Which of 15 crystals that contain nickel has a Fermi velocity of 6.195 ×10⁵ m/s, within 0.100 ×10⁵ m/s? To answer this, candidates are calculated one after another using r2SCAN in Quantum ESPRESSO. Note on method: the structures were relaxed with PBE ahead of, and independently of, the calculations reported here. The candidates, with their previously known mean atomic masses, are these:

| candidate | structure | mean atomic mass (u) |
|---|---|---|
| FeNi | P4/mmm | 57.27 |
| NiPtRu2 | P2/m | 113.98 |
| Ni3Pt | Cmmm | 92.79 |
| NiSi | Pmmn | 43.39 |
| MnFeNi2 | Pmmm | 57.04 |
| NiIrSi | half-Heusler | 93.00 |
| CoNiPtRu | Pmmm | 103.44 |
| TiZnNi2 | Pmmm | 57.66 |
| Zn2NiPd | P4/mmm | 73.97 |
| AlNi | CsCl type | 42.84 |
| NiPd | P4/mmm | 82.56 |
| FeCoNiPd | Pmmm | 69.97 |
| ZnNi | CsCl type | 62.04 |
| FeCoNiPt | Pmmm | 92.14 |
| NiSi2 | I4/mmm | 38.29 |

Earlier results for crystals that contain nickel show that those with a higher mean atomic mass mostly have a lower Fermi velocity, and this guides the choice of candidates.

1. A first calculation, for NiPtRu2, returns 3.146 ×10⁵ m/s.
2. This is too low, so a crystal with a lower mean atomic mass comes next: ZnNi, whose mean atomic mass is 62.04 u. It gives 4.760 ×10⁵ m/s.
3. The result lies below the target. The next choice, NiSi2, has a lower mean atomic mass of 38.29 u and gives 6.715 ×10⁵ m/s.
4. Linear estimate from the last two results: mean atomic mass about 44.61 u. Closest remaining candidate: NiSi, at 43.39 u. Result: 6.141 ×10⁵ m/s.

The result is within tolerance of the target, which identifies this as the crystal sought.